The question here is at which strain along [001] under uniaxial stress the volume per atom of Al3Ga4InN8 (Cm) reaches 11.93 Å³, within 0.01 Å³. I answered it with SevenNet-0 calculations in SevenNet. I could run the calculations only at the following settings: 0, +1, +2 and +3 %.

My first calculation was made at 0 % and gave 11.78 Å³. It is known that stretching a crystal usually gives it more volume. Because the current value was too low, this pointed to +2 % as the next setting, and the run there gave 11.88 Å³.

A linear estimate from the last two results puts the target near +3.0 %. I used the closest available setting, +3 %, which gave 11.93 Å³. With this value inside the tolerance, I ended the search, having made three runs.

All of the calculations discussed above are summarised in the following table in order of execution.

```json
[
  {"strain (%)": 0, "volume per atom (Å³)": 11.78},
  {"strain (%)": 2, "volume per atom (Å³)": 11.88},
  {"strain (%)": 3, "volume per atom (Å³)": 11.93}
]
```